Which of the crystals of space group P6_3/mmc has the wanted minimum direct gap?

Using VASP with r2SCAN, candidates from 8 crystals of space group P6_3/mmc are calculated one by one until the minimum direct gap matches 1.00 eV within 0.03 eV. Structures were not relaxed with the method used here but earlier, with rVV10.

Below, the known mean atomic mass of each candidate is listed:

| candidate | mean atomic mass (u) |
|---|---|
| MoSe2 | 84.6 |
| BN | 12.4 |
| MoS2 | 53.4 |
| WTe2 | 146.3 |
| WO2 | 71.9 |
| WS2 | 82.7 |
| WSe2 | 113.9 |
| MoTe2 | 117.0 |

For crystals of space group P6_3/mmc, the mean atomic mass and the minimum direct gap mostly move in opposite directions in earlier results, with a higher mean atomic mass going with a smaller minimum direct gap. The choice below follows this. The search begins with MoS2, whose minimum direct gap is 1.65 eV. With the value above the target, WS2 is chosen for its higher mean atomic mass of 82.7 u. It yields 1.79 eV. Contrary to the rule of thumb, the result for WS2 lies further from the target, which shows that mean atomic mass is not all that matters. We carry on. With the value above the target, WSe2 is chosen for its higher mean atomic mass of 113.9 u. It yields 1.50 eV. That is too high, so the next candidate should have a higher mean atomic mass: WTe2, with 146.3 u. It gives 0.99 eV. Here the search ends, since this is the crystal we wanted.